The task is set for CdHgSeS (P3m1). At which share of Cd replaced by Pb does its mean nearest-neighbour distance come to 2.62 Å, within 0.01 Å? Calculations with LDA in GPAW 26.7.0 are used to answer this. Calculations can be carried out at 0, 33.3, 66.7 and 100 %, and at no other settings.

The first run is made at 33.3 %. It gives 2.55 Å.

Too low a value is obtained. One run does not show the direction. A second run is therefore made at 100 %, with 2.62 Å.

The target of 2.62 Å is therefore reached within the tolerance. The search stops here.